Goal: the pressure at which the density of CdSe (wurtzite) reaches 5.876 g/cm³, within 0.020 g/cm³. Calculations with PBEsol in VASP 6.6.1 answer this. The available settings are limited to 0, 1, 2 and 3 GPa.

The first result, at 0 GPa, is 5.625 g/cm³. The value so far is too low. Since pressure raises the density, the next run used 1 GPa, which gave 5.729 g/cm³. By a straight line through the last two points, the target lies near 2.4 GPa. At 2 GPa, the closest available, the result is 5.826 g/cm³. Right direction, too short a step. We continue to 3 GPa and get 5.919 g/cm³. The search ends without a match. Between the neighbouring settings 2 GPa and 3 GPa the result crosses 5.876 g/cm³, but neither falls within tolerance. 3 GPa comes closest, with 5.919 g/cm³, and a straight line between the two gives about 2.5 GPa.